The task is to tune the biaxial strain in its plane for GeS (single layer) until its band gap is 1.48 eV, give or take 0.03 eV. Each run is a PBE calculation in GPAW 26.7.0. The available settings are -3, -1.5, 0, +1.5 and +3 %. No other values can be run.

Starting at 0 % gives 1.71 eV.

The result lies above the target. To see which way to move, we run at +1.5 %. The value there is 1.85 eV.

From the last two runs, a linear estimate gives about -2.5 %. The closest setting we can use is -3 %. This gives 1.22 eV.

The linear estimate from the last two runs is about -1.1 %. We take -1.5 %, the closest available setting. The result is 1.49 eV.

Close enough. The search stops after four runs.